### Matching a chosen maximum zone-centre phonon frequency without LO shift among crystals of space group Pm-3m: a worked exercise

Exercise: search 9 crystals of space group Pm-3m for a maximum zone-centre phonon frequency without LO shift of 413.0 cm⁻¹. The tolerance is 10.0 cm⁻¹. We calculate one candidate at a time with AM05 in SIESTA 5.4.2.

Before starting, we collect the volume per atom of each candidate. These results come from earlier calculations and appear in the table below.

```
candidate  volume per atom (Å³)
GaCu3N                     12.1
Ca3BiCl3                   30.3
La4SbAs3                   30.1
Zn3GaN                     13.9
GaCd3N                     19.0
La3InN                     26.5
Y3InN                      21.8
La4Bi3Sb                   35.0
Sc3InN                     17.4
```

Earlier results give us a guide for crystals of space group Pm-3m. In them, the volume per atom and the maximum zone-centre phonon frequency without LO shift mostly move in opposite directions. So a larger volume per atom points to a lower maximum zone-centre phonon frequency without LO shift. The first candidate is Ca3BiCl3. Its maximum zone-centre phonon frequency without LO shift comes out as 251.0 cm⁻¹. We are below the target. We therefore move to a smaller volume per atom. The candidate Y3InN has 21.8 Å³ and gives 413.6 cm⁻¹. The result agrees with the target 413.0 cm⁻¹ within the tolerance. The search ends with this crystal after two runs.